Goal of this workflow: a mean nearest-neighbour distance of 2.505 Å (within 0.001 Å) for ZrNbRu2Si2 (Pm), reached by adjusting the pressure. Each run is a PBEsol calculation in VASP 6.6.1. The settings available for a run are 0, 2, 4, 6 and 8 GPa, and nothing in between.

The first run, at 0 GPa, gives 2.526 Å. We know that pressure usually brings the atoms closer together. With the current value too high, the workflow steps to 4 GPa and obtains 2.512 Å.

From the last two runs, a linear estimate lands at about 6.0 GPa. The closest setting we have is 6 GPa. There the value is 2.506 Å. This is within the tolerance of the target, so the search stops here.